# Tuning the volume per atom of Y2O3 (R-3c) by share of Y replaced by Ga

Aim: find the share of Y replaced by Ga at which Y2O3 (R-3c) has a volume per atom of 11.152 Å³, within 0.200 Å³. The runs use SevenNet-0 in SevenNet. Only 0, 25, 50, 75 and 100 % are on offer as run settings.

We begin at 25 %, which gives 13.560 Å³. Too high so far. A second run at 75 % is needed to see which way to move. Result: 11.108 Å³.

That is near enough to 11.152 Å³. Search finished after two runs. An interpolation between the runs suggests that 11.152 Å³ itself would come at roughly 74.1 %.